At which biaxial strain in the (010) plane does the volume per atom of VCu3Se2S2 (Cmm2) come to 20.584 Å³, within 0.060 Å³? This is answered by r2SCAN calculations carried out in VASP. Runs are restricted to -2.4, -1.2, 0, +1.2 and +2.4 %, and no other settings can be used.

At +1.2 %, a value of 20.887 Å³ is obtained.

It is known that stretching a crystal usually gives it more volume. With the current value too high, -1.2 % was therefore chosen next, and 20.257 Å³ was obtained.

From a straight line through the last two results, the target is expected at about 0.0 %. The run at 0 %, the nearest possible, gives 20.568 Å³.

With this, 20.584 Å³ is matched within the tolerance after three runs, and the search is closed.

The runs are summarised in the following table, in order of execution.

| strain (%) | volume per atom (Å³) |
|---|---|
| 1.2 | 20.887 |
| -1.2 | 20.257 |
| 0 | 20.568 |